Calculations at the PBE level in SIESTA are used here to find, one by one, which of 12 films that contain niobium has an ionisation energy of 5.957 eV, within 0.100 eV. Before these calculations, all structures were relaxed with PBEsol.

Listed here is band gap for the candidates, as found in earlier calculations.

```
candidate         crystal structure    film  band gap (eV)
TaNbO5(100)                  Pmn2_1   5.8 Å           2.17
Li2TaNbO6(010)                 Amm2  13.1 Å           3.32
Ba2LaNbO6(010)                 C2/m   6.1 Å           2.75
LiNbO3(11-20)                   R3c   5.1 Å           3.51
Li2NbBiO6(11-20)                R-3   5.2 Å           1.16
LiNbS2(10-10)              P6_3/mmc   5.8 Å           0.22
LiNbO2(11-20)              P6_3/mmc   7.2 Å           0.46
NbBiTe4(100)                 Pmn2_1   5.7 Å           0.40
NbVO5(010)                       Cm   9.2 Å           1.60
YNbO4(100)                     P2_1  15.3 Å           2.63
NaNbO3(11-20)                   R3c  11.0 Å           2.48
MgTaNbO6(100)               P-42_1m   9.5 Å           2.78
```

Among films that contain niobium, a larger band gap has mostly gone with a higher ionisation energy in earlier results, and the choice here follows this. A first calculation on LiNbO3(11-20) yields 6.171 eV. Too high. Next is Li2TaNbO6(010), whose band gap of 3.32 eV is smaller, with a result of 7.476 eV. Contrary to the rule of thumb, the value for Li2TaNbO6(010) lies further off, so band gap does not settle everything. The search goes on from here. Since the result is too high, TaNbO5(100) is chosen next for its smaller band gap of 2.17 eV, and it gives 5.981 eV. Being within the tolerance, this crystal concludes the search.